Here's the question. At what biaxial strain in its plane does the band gap of Bi2SbAsTe3Se3 (single layer) reach 0.66 eV, within 0.01 eV? We answer it with PBE calculations in VASP 6.6.1. Structures first, then these numbers. The structures were relaxed with PBEsol. We can't pick any setting we like. We can run at -2, -1, 0, +1 and +2 %, and only there.

Let's begin at 0 %. We get 0.72 eV.

We're above the target. Which way to move? One run can't say. So we try +1 %, and get 0.66 eV. That is close enough to 0.66 eV. The search is done after two runs.